You vary the biaxial strain in the (0001) plane for RbYS2 (R-3m) until its band gap comes to 2.301 eV within 0.010 eV. The calculations run in GPAW 26.7.0 with revPBE. All calculations use geometries relaxed beforehand with PBEsol. You can run the calculation only at -3, -2, -1 and 0 %.

At -3 %, the first calculation yields 2.129 eV. Since the first run sits at an end of the available range and falls short of the target, the search continues on the one side that is left. The next run uses -1 % and gives 2.299 eV. That meets the target within the tolerance. The search ends here, after two runs.